This part asks at which biaxial strain in the (0001) plane the in-plane stress of VMoN2 (P-3m1) comes to −10.2 GPa, with a tolerance of 2.0 GPa. To answer this, calculations were run with PBEsol in SIESTA. Only a fixed set of settings is available for the runs, namely -2.4, -1.2, +1.2 and +2.4 %.

The first run, at −2.4 %, gives −19.8 GPa. Because more stretching needs more tensile stress, and the value at this point is too low, it makes sense to move to +1.2 %. This run gave 8.4 GPa. Drawing a straight line through the last two results puts the target at about −1.2 %. The closest available setting is −1.2 %, and there the value is −9.4 GPa. This is within the tolerance of the target, so the search ends here.

For reference, the runs described so far are summarised below in the order in which they were done.

```
strain (%)  in-plane stress (GPa)
−2.4                        −19.8
1.2                           8.4
−1.2                         −9.4
```